The aim is to find the biaxial strain in the (001) plane at which NbVO5 (Cm) has a volume per atom of 12.99 Å³, to within 0.01 Å³. The runs use r2SCAN in the unnamed plane-wave code. Keep in mind that runs are restricted to -3.6, -2.4, -1.2 and 0 %.

Run one is at 0 % and yields 13.11 Å³. The value so far is too high. Since stretching a crystal usually gives it more volume, the next setting to try is −2.4 %. It gives 12.91 Å³.

A linear estimate from the last two points puts the target near −1.4 %. We run the closest available setting, −1.2 %, and get 12.99 Å³. That is within the tolerance, so the search stops here.

All runs described above, in the order they were made:

| strain (%) | volume per atom (Å³) |
|---|---|
| 0 | 13.11 |
| −2.4 | 12.91 |
| −1.2 | 12.99 |